Among 12 crystals with the zinc-blende structure, which has a transverse speed of sound of 6.23 km/s? We accept a deviation of 0.20 km/s. The transverse speed of sound comes from optB88-vdW calculations in CP2K, one candidate at a time.

From earlier calculations, the candidates have these volumes per atom:

| candidate | volume per atom (Å³) |
|---|---|
| TiC | 13.21 |
| AlAs | 23.52 |
| AlP | 20.83 |
| BP | 11.82 |
| AlN | 10.59 |
| SiSn | 28.36 |
| PdTe | 28.62 |
| CdSe | 29.99 |
| SnC | 16.81 |
| GaAs | 24.11 |
| ZnS | 20.30 |
| SiGe | 22.17 |

Earlier results on crystals with the zinc-blende structure show volume per atom and transverse speed of sound moving in opposite directions in most cases. So a larger volume per atom points to a lower transverse speed of sound. ZnS is tried first. Its transverse speed of sound is 2.78 km/s. The value is too low. Next comes AlN, whose volume per atom is smaller, at 10.59 Å³. It gives 6.27 km/s. So this crystal is the one. The search took two runs.